The task is to find the biaxial strain in the (0001) plane that gives Co6Pd (P-3m1) a density of 9.27 g/cm³ within 0.02 g/cm³. Each run is an MEAM calculation in LAMMPS. We can run the calculations at -1.5, -0.75, 0, +0.75 and +1.5 % and at no other setting.

Starting at 0 %, the result is 9.32 g/cm³. So far the value is too high. The next setting follows from the fact that stretching a crystal usually lowers its density, which points to +1.5 %. Its result is 9.16 g/cm³. Linearly, the last two runs point to about +0.47 %. The nearest setting is +0.75 %, and the calculation there gives 9.24 g/cm³. The search ends without a match. The results for 0 % and +0.75 %, which are adjacent settings, bracket 9.27 g/cm³, yet both miss the tolerance. Best is +0.75 % with 9.24 g/cm³, and interpolating linearly gives about +0.47 %.